Calculations with PBEsol in the unnamed code search 11 crystals that contain chlorine for a refractive index of 1.942, within 0.010. One candidate is calculated at a time.

Earlier calculations provide the band gap of all candidates. They are collected in the table below.

\begin{tabular}{lr}
\hline
candidate & band gap (eV) \\
\hline
SrCl2 (fluorite) & 5.252 \\
Cs3Sr2PbCl9 (P-3m1) & 4.333 \\
Cs4Sn4Br5Cl7 (Pm) & 2.728 \\
Cs2AgSbCl6 (Fm-3m) & 1.125 \\
CsPbCl3 (R3m) & 1.835 \\
CsAg2ICl2 (P2\_1/m) & 2.197 \\
CsSnCl3 (Pnma) & 3.017 \\
SrCl2 (rutile) & 5.248 \\
LiCl (rock salt) & 6.346 \\
La2BrCl5 (Pm) & 3.649 \\
K2Ag4IBrCl4 (Pm) & 1.937 \\
\hline
\end{tabular}

Among crystals that contain chlorine, a larger band gap mostly goes with a lower refractive index, according to earlier results. The search made use of this.

The search begins with Cs4Sn4Br5Cl7, which gives 1.998. The result is too high. The next crystal, CsSnCl3, has a larger band gap of 3.017 eV. It yields 1.947. This crystal is therefore the one sought.